The task is to determine the shear strain between [1-100] and [0001] that brings the band gap of Al2TeC (R3m) to 0.405 eV, allowing a deviation of 0.010 eV. Each run is an HSE06 calculation in VASP 6.6.1. All structures had been relaxed with PBEsol before these calculations were made. Consider only 0, +1.5, +3 and +4.5 %, since runs at any other setting are not possible here.

At 0 %, the calculation yields 0.484 eV. The first value is too high, and it was obtained at an end of the range. Only one direction is left. Setting +1.5 % gives 0.412 eV. The value 0.412 eV at +1.5 % satisfies the condition. The search ends after two runs.